This search looks for the biaxial strain in the (001) plane at which the minimum direct gap of Ge4Sn3Te6Se (Cm) equals 0.53 eV, to within 0.01 eV. All runs are done with TASK in GPAW 26.7.0. The structures come from an earlier relaxation with r2SCAN. The search is limited to the settings -3, -2, -1 and 0 %, since runs are possible there and nowhere else.

The first setting is 0 %, and it gives 0.59 eV. The first run used a setting at one end of the range, and its result was too high. Only settings on one side of it remain. The next run uses -2 % and gives 0.53 eV. That meets the target within the tolerance, so the search finishes with two runs.